The question is which biaxial strain in the (0001) plane brings the mean nearest-neighbour distance of AlGa7P8 (P3m1) to 2.339 Å within 0.002 Å. I calculate this with PBEsol in VASP. I can give results for -3, -2, -1 and 0 % only, since these are the settings at which runs are possible.

Starting at 0 %, I get 2.353 Å. Because stretching a crystal usually moves its atoms apart and the current value is too high, the next setting to try is -1 %. It gives 2.338 Å. This falls within the tolerance, so I ended the search. An interpolation between runs puts exactly 2.339 Å at about -0.93 %.